Runs with HSE06@PBE in GPAW are used to find a crystal with a band gap of 3.97 eV, within 0.10 eV. There are 11 crystals of space group R3m to choose from, and they are calculated one at a time. The structures used here come from an earlier relaxation with r2SCAN. The candidates and their known mean atomic mass are listed below.

```
candidate    mean atomic mass (u)
Zn4CdTe4Se                   96.3
RbGeI3                      107.8
ZrSnPb2O6                    72.0
KS3Br                        43.0
CsAlBr2Cl2                   65.1
Rb4CdAsP                     80.0
SiGeSn2O8                    38.8
Cs4CdAsP                    107.1
Li2HN                         7.2
CsRbLiInCl6                  55.3
K4CdAsP                      53.5
```

Among crystals of space group R3m, a higher mean atomic mass mostly goes with a smaller band gap. The search uses this to pick candidates. The first candidate is Cs4CdAsP. Its band gap comes out as 1.22 eV. Too low a value calls for a lower mean atomic mass. The next candidate is K4CdAsP, at 53.5 u. The result is 1.31 eV. The result is too low. So the search turns to a lower mean atomic mass. The choice is Li2HN, at 7.2 u. Its result is 3.97 eV. The result matches the target of 3.97 eV within the tolerance. The search ends with this crystal.